Target pressure for Al2Au (Fm-3m): search over isotropic strain

At which isotropic strain does the pressure of Al2Au (Fm-3m) come to 7.6 GPa, within 0.8 GPa? Calculations with PBE in the unnamed code are used to answer this. Calculations are available only at the following settings: -2.5, -2, -1.5, -1, +0.5, +1, +1.5 and +2 %.

The first run, at -1.5 %, gives 5.3 GPa. It is known that compressing the lattice raises the pressure. As the value was too low, the search moved to -2.5 %, and the result was 9.6 GPa. The linear estimate from the last two runs is about -2.03 %. The run is made at -2 %, the nearest available setting, and gives 7.3 GPa. This meets the target within the tolerance. In total, three runs were needed.